Matching a set mean nearest-neighbour distance for TaNbP2 (C2) by varying the biaxial strain in the (010) plane

At which biaxial strain in the (010) plane does the mean nearest-neighbour distance of TaNbP2 (C2) come to 2.5289 Å, within 0.0006 Å? Calculations with PBE, run in GPAW 26.7.0, are used to find out. The settings open to calculation are limited to -1, -0.5, 0, +0.5 and +1 %.

At 0 %, the first calculation gives 2.5366 Å. At this stage the result is too high. It is known that stretching a crystal usually moves its atoms apart, so the search moved to -1 %, which gave 2.5291 Å. This meets the target within the tolerance, so the search is complete after two runs.